### WSeS (single layer): locating the biaxial strain in its plane that yields a chosen mean nearest-neighbour distance

The aim is to find the biaxial strain in its plane that brings the mean nearest-neighbour distance of WSeS (single layer) to 2.462 Å, within a tolerance of 0.001 Å. The calculations are carried out with GFN1-xTB in tblite. No settings other than -1.6, -0.8, 0, +0.8 and +1.6 % could be computed in this series.

The series began at 0 %, with a result of 2.456 Å. It is known that stretching a crystal usually moves its atoms apart. As the present value is too low, the search moved to +1.6 %, which gave 2.467 Å. The last two results, joined by a straight line, indicate roughly +0.87 %. At +0.8 %, the closest setting, the result was 2.462 Å. The target is thus met within the tolerance, and the search concludes.

A complete record of the runs, arranged in the order in which they were performed, is given below.

```
strain (%)  mean nearest-neighbour distance (Å)
0                                         2.456
1.6                                       2.467
0.8                                       2.462
```